I looked for a maximum zone-centre phonon frequency without LO shift of 528 cm⁻¹, within 30 cm⁻¹, among 10 crystals of space group Immm. Each candidate was calculated in turn, using MACE-MPA-0 in MACE. Here is the volume per atom of each candidate from earlier calculations.

\begin{tabular}{lr}
\hline
candidate & volume per atom (Å³) \\
\hline
GePb2Se2S & 26.9 \\
CaS2 & 23.7 \\
Sc2InN3 & 11.9 \\
Mg3Sn2O5 & 13.7 \\
Ga3RuC4 & 11.0 \\
LuBi2N3 & 16.0 \\
HfSi2SnO8 & 10.2 \\
Co3Cu2 & 11.4 \\
HgPb2Te3 & 33.4 \\
PtRu2 & 14.5 \\
\hline
\end{tabular}

Earlier results help here. For crystals of space group Immm, those with a larger volume per atom mostly show a lower maximum zone-centre phonon frequency without LO shift. So the volume per atom guides the search.

1. The first run was for HgPb2Te3. It gave a maximum zone-centre phonon frequency without LO shift of 96 cm⁻¹.
2. That is too low, so I picked a crystal with a smaller volume per atom: CaS2, at 23.7 Å³. It gave 445 cm⁻¹.
3. The result was below the target. So I went to a smaller volume per atom and chose LuBi2N3 (16.0 Å³). That gave 416 cm⁻¹.
4. That didn't follow the rule. The result for LuBi2N3 moved away from the target, so more than volume per atom matters here. I kept going. To raise the result, a candidate with a smaller volume per atom is selected, namely Sc2InN3 (11.9 Å³). It yields 530 cm⁻¹.

That matches 528 cm⁻¹ within the tolerance. This is the one. It took four runs.